Which of 12 crystals of space group P-6m2 has a density of 6.490 g/cm³, within 0.400 g/cm³? The density is calculated with r2SCAN in VASP, one candidate at a time. Known values of mean atomic mass for all candidates:

<table>
<tr><th>candidate</th><th>mean atomic mass (u)</th></tr>
<tr><td>Li6SeC</td><td>16.58</td></tr>
<tr><td>Ca3ZnO4</td><td>31.20</td></tr>
<tr><td>Mg7Zn</td><td>29.44</td></tr>
<tr><td>Ni8SiGe3</td><td>59.63</td></tr>
<tr><td>Co2PBr</td><td>57.19</td></tr>
<tr><td>Co4WMo</td><td>85.92</td></tr>
<tr><td>NaSrCO3F</td><td>27.09</td></tr>
<tr><td>Zr3HfNb4N8</td><td>58.49</td></tr>
<tr><td>NbCrAlC</td><td>45.97</td></tr>
<tr><td>RbCd6Au4</td><td>140.71</td></tr>
<tr><td>ScGa3C3</td><td>41.45</td></tr>
<tr><td>Ir3Ru7</td><td>128.42</td></tr>
</table>

For crystals of space group P-6m2, earlier results indicate that the density is mostly higher where the mean atomic mass is higher. The choice of candidates follows this trend.

The search begins with Ni8SiGe3, which gives 8.754 g/cm³. Too high. Next is ScGa3C3, whose mean atomic mass is lower at 41.45 u. Result: 4.921 g/cm³. A linear estimate from the last two results points to a mean atomic mass near 48.89 u. The closest remaining candidate is NbCrAlC, at 45.97 u, with 5.956 g/cm³. Since the value is below the target, the next candidate has a higher mean atomic mass: Co2PBr at 57.19 u, giving 6.677 g/cm³. This crystal meets the target of 6.490 g/cm³, and the search stops here.